Target: a strain normal to the plane of 0.47 % for CsClO3 (R3m), within 0.09 %. Variable: biaxial strain in the (11-20) plane. Method: PBE+D3(BJ) in CP2K. Only the following settings are available: -1.5, -0.75, +0.75 and +1.5 %.

Start at +0.75 %. Result: -0.46 %. Because a crystal that is stretched in a plane usually gets thinner across it and the current value is too low, the next setting to try is -0.75 %. This yields 0.44 %. The result is close enough to the target 0.47 %. No further run is needed.